### Reaching a target strain normal to the plane in MgGeN2 (P2_1/c) by varying the biaxial strain in the (010) plane

Goal: a strain normal to the plane of 1.94 % for MgGeN2 (P2_1/c), within 0.20 %, by choosing the biaxial strain in the (010) plane. Method: RPBE, run in VASP 6.6.1. Only the settings -2, -1, +1 and +2 % are open to us.

At -1 %, the first run yields 0.96 %. So far the value is too low. We know that a crystal that is stretched in a plane usually gets thinner across it. The search therefore moves to -2 %. The result is 1.98 %. The target is reached at -2 %, with 1.98 %. This took two runs.